Finding the strain along [010] under uniaxial stress that gives HfO2 (P2_1/c) a chosen mean nearest-neighbour distance

The task: find the strain along [010] under uniaxial stress at which HfO2 (P2_1/c) has a mean nearest-neighbour distance of 2.080 Å, give or take 0.001 Å. Calculations with PBE, run in VASP, will answer it. Before you choose, check which settings are available. The calculations exist only for -2, -1, 0, +1 and +2 %.

Starting at +1 %, the result is 2.086 Å. So far the value is too high. Since stretching a crystal usually moves its atoms apart, the next setting should lie on the side this points to, so we try -1 %. It gives 2.074 Å. A straight line through the last two runs reaches the target at about 0.0 %. The nearest available setting is 0 %, which gives 2.080 Å. Here the result matches the target of 2.080 Å within the tolerance, and the search ends.